## Which of the crystals of two elements has the minimum direct gap I want?

I look for a minimum direct gap of 3.76 eV, within 0.20 eV, among 12 crystals of two elements. The calculations are done with HSE03 in VASP 6.6.1, one crystal at a time. These values rest on structures that had already been relaxed, using PBE rather than the present method.

The following table gives the mean atomic mass of the candidates, which is known beforehand.

| candidate | structure | mean atomic mass (u) |
|---|---|---|
| Ba2Sn | Pnma | 131 |
| TlCl | rock salt | 120 |
| BAs | zinc blende | 43 |
| TlCl | CsCl type | 120 |
| TiO2 | P3_221 | 27 |
| Ga2O3 | R-3c | 37 |
| PtAs2 | Pa-3 | 115 |
| TiO2 | P4_2/nmc | 27 |
| SiGe7 | P3m1 | 67 |
| TiO2 | rutile | 27 |
| InN | wurtzite | 64 |
| SiC | zinc blende | 20 |

Earlier results tell me that, for crystals of two elements, the minimum direct gap mostly goes down when the mean atomic mass goes up. This guides which candidate I try next.

To begin, I calculate SiGe7 and obtain a minimum direct gap of 0.39 eV. Too low, then. I move to SiC, whose mean atomic mass is lower at 20 u, and get 5.49 eV. A straight line through the last two results puts the target at a mean atomic mass of about 36 u. Of the crystals left, Ga2O3 comes nearest, at 37 u, and it gives 4.05 eV. A linear estimate from the last two runs gives a mean atomic mass of about 40 u. The closest candidate still available is BAs, at 43 u, and it comes out at 3.91 eV. This is close enough to the target of 3.76 eV, so I stop here with this crystal after four runs.